Searching crystals of space group P3m1 for a given density

We want to find, among 13 crystals of space group P3m1, a crystal with a density of 6.63 g/cm³, allowing 0.10 g/cm³ either way. The density is calculated one candidate after another with PET-OMAD-S in UPET 0.3.1. The table below gives the mean atomic mass of each candidate, which is known in advance.

| candidate | mean atomic mass (u) |
|---|---|
| AlGa3AsN3 | 44.1 |
| AlGa2As3 | 65.2 |
| Pb2SeS | 131.4 |
| In3Bi2Sb | 147.4 |
| HgPbTeSe | 153.6 |
| Mg2Zn3CdSe5S | 65.3 |
| HfTiMoN3 | 60.7 |
| Al2GaIn3As6 | 76.5 |
| NaLiTeSe | 59.1 |
| TaSi7C8 | 29.6 |
| Zr3Nb3C4 | 60.0 |
| Si4GeC | 32.8 |
| Al3Ga2BAs6 | 56.7 |

Earlier results for crystals of space group P3m1 show that those with a higher mean atomic mass mostly have a higher density, and we use this to guide the choice among the candidates.

The first candidate is AlGa3AsN3, and its density comes out as 5.40 g/cm³. The value lies below the target, so the next candidate should have a higher mean atomic mass. We take Al2GaIn3As6, with 76.5 u, and obtain 4.98 g/cm³. This time the rule of thumb fails: Al2GaIn3As6 lies further from the target than before, so the mean atomic mass cannot be all that counts. The search continues. Since the result is too low, we choose Pb2SeS, whose mean atomic mass of 131.4 u is higher. The calculation gives 6.56 g/cm³. We have therefore found the crystal we were looking for, after three runs in total.